**The Fermi velocity of crystals of space group Immm and the search for a target value**

Which of 12 crystals of space group Immm has a Fermi velocity of 5.0 ×10⁵ m/s, within 0.2 ×10⁵ m/s? The Fermi velocity is calculated with r2SCAN in the unnamed code, one candidate at a time.

From earlier calculations, the volume per atom of every candidate is already known.

| candidate | volume per atom (Å³) |
|---|---|
| Cu2Rh | 12.38 |
| TiNbSi2 | 15.14 |
| TaCu2 | 13.68 |
| NbMo3 | 16.15 |
| NbWSi2 | 14.98 |
| AlRu3 | 13.48 |
| WMo3 | 15.71 |
| IrRu2 | 13.75 |
| VNi2 | 11.10 |
| Rh2Ir | 13.86 |
| LiSi | 19.20 |
| NiCu2 | 11.03 |

Earlier results for crystals of space group Immm link volume per atom and Fermi velocity: where the volume per atom is larger, the Fermi velocity is mostly higher. This rule guides the search.

1. The search starts with NbWSi2, which gives 7.2 ×10⁵ m/s.
2. That lies above the target. Choosing a smaller volume per atom leads to VNi2, at 11.10 Å³, which gives 3.6 ×10⁵ m/s.
3. By a straight line through the last two results, the target lies at a volume per atom of roughly 12.61 Å³. Next is Cu2Rh (12.38 Å³), with a result of 3.2 ×10⁵ m/s.
4. Contrary to the rule of thumb, Cu2Rh lands further from the target. Volume per atom alone does not decide the outcome, and the search continues. Since the value is too low, Rh2Ir follows, with its larger volume per atom of 13.86 Å³. The result is 5.1 ×10⁵ m/s.

This crystal is the one that was looked for, so the search ends here.